At which pressure does the maximum zone-centre phonon frequency without LO shift of CaO (rock salt) reach 320 cm⁻¹, within 4 cm⁻¹? Calculations with PET-OMAD-S in UPET answer this. Only the settings 0, 4, 8, 12 and 16 GPa are available for a run, and the search stays within them.

The search begins at 16 GPa, which gives 351 cm⁻¹. The search starts at the end of the available range, but the value there is too high. As a result, every remaining candidate lies on one side, and 12 GPa comes next. It yields 331 cm⁻¹. A linear estimate gives about 9.8 GPa. Since 8 GPa is the nearest available setting, we run it and get 312 cm⁻¹. No available setting meets the target of 320 cm⁻¹. The neighbouring settings 8 GPa and 12 GPa bracket it, yet both miss the tolerance. Of the two, 8 GPa comes closest at 312 cm⁻¹, and a linear interpolation places the target near 9.7 GPa.